Calculations with PET-OMat-S in UPET 0.3.1, made for one candidate at a time, are used to identify which of 13 crystals of space group P4/mmm has a mean nearest-neighbour distance of 2.531 Å, within 0.030 Å. Known values of the mean atomic mass for all candidates appear in the table below.

```
candidate    mean atomic mass (u)
MgNbPt2                     126.8
Cu7Ir                        79.6
Cs2ZnPbBr6                  101.8
Fe2Ni2Pd5Si                  78.9
SrMgF4                       31.3
CoIr                        125.6
Al2Rh                        52.3
YAlAs2                       66.4
HfAl                        102.7
CrMoC2                       43.0
NbCrN2                       43.2
Ta2VMo3                     116.8
TaRu                        141.0
```

Previous results show a trend within crystals of space group P4/mmm: a higher mean atomic mass mostly goes with a larger mean nearest-neighbour distance. The search uses this to choose.

1. The search starts with Fe2Ni2Pd5Si, whose mean nearest-neighbour distance is found to be 2.607 Å.
2. Since the result exceeds the target, the next candidate is YAlAs2, with a lower mean atomic mass of 66.4 u. Its result is 2.814 Å.
3. With YAlAs2, the value moves away from the target despite the rule of thumb, so the mean atomic mass cannot be all that counts. The search proceeds. A lower mean atomic mass is needed after this high result, and SrMgF4, at 31.3 u, is calculated next, giving 2.304 Å.
4. The last two results, on a straight line, point to a mean atomic mass near 46.9 u. Among the candidates not yet calculated, NbCrN2 (43.2 u) lies nearest and gives 2.145 Å.
5. The result for NbCrN2 moved away from the target, against the rule of thumb, so the mean atomic mass is not all that determines the outcome. The search continues. Since the result falls short of the target, the next candidate is Al2Rh, with a higher mean atomic mass of 52.3 u. Its result is 2.549 Å.

With a result of 2.549 Å, Al2Rh meets the target of 2.531 Å, and the search ends after five runs.